### Determination of the biaxial strain in the (001) plane that gives ZrZnTl2S4 (C2/m) a prescribed band gap

Calculations with PBE in VASP 6.6.1 are used to find the biaxial strain in the (001) plane at which the band gap of ZrZnTl2S4 (C2/m) comes to 0.898 eV, allowing a deviation of 0.008 eV. Only the settings 0, +1, +2 and +3 % are accessible to calculation.

The initial run is made at 0 %. It gives 1.010 eV. The first run used a setting at one end of the available range, and its result was too high. Only settings on one side therefore remain, and the next run uses +2 %, which gives 0.893 eV.

The deviation from the target is within the tolerance, and the search ends here. An interpolation between the runs places the exact value of 0.898 eV at approximately +1.91 %.